The shear strain between [001] and [010] needed for a target mean nearest-neighbour distance in Y2BiSbO7 (Imma)

We want the shear strain between [001] and [010] at which Y2BiSbO7 (Imma) has a mean nearest-neighbour distance of 2.1263 Å, to within 0.0008 Å. To find it we run PBE in VASP at several settings. The setup allows runs at 0, +1.8, +3.6 and +5.4 % and at nothing in between.

The first run, at 0 %, gives 2.1340 Å. Because the first run already used an extreme setting and its value was too high, the search can only move in one direction. We tried +3.6 % next, which gives 2.1286 Å. Drawing a straight line through the last two points puts the target near +5.1 %. So we go to +5.4 %, which gives 2.1248 Å. The search ends without a match. The target of 2.1263 Å lies between the results for +3.6 % and +5.4 %, which are neighbouring settings, but neither result is within the tolerance. The closer one is +5.4 %, with 2.1248 Å. A straight line between the two results reaches the target at about +4.7 %.